Sought here is the biaxial strain in the (001) plane at which Sn2TeSe (Amm2) attains a mean nearest-neighbour distance of 2.826 Å, within 0.003 Å, as calculated with PBE+rVV10L in VASP 6.6.1. Only the following settings are available for the runs: -3, -1.5, 0, +1.5 and +3 %.

Starting at -3 %, the calculation yields 2.877 Å. Because the opening run already used the outermost setting and came out too high, the search could move in one direction only. The next run used 0 %, with the result 2.844 Å. From a linear estimate through the last two runs, the target lies at about +1.6 %. The closest setting, +1.5 %, gives 2.833 Å. The last two runs, joined by a straight line, point to about +2.5 %. Taking the nearest setting, +3 %, gives 2.824 Å. With this, the search is complete after four runs.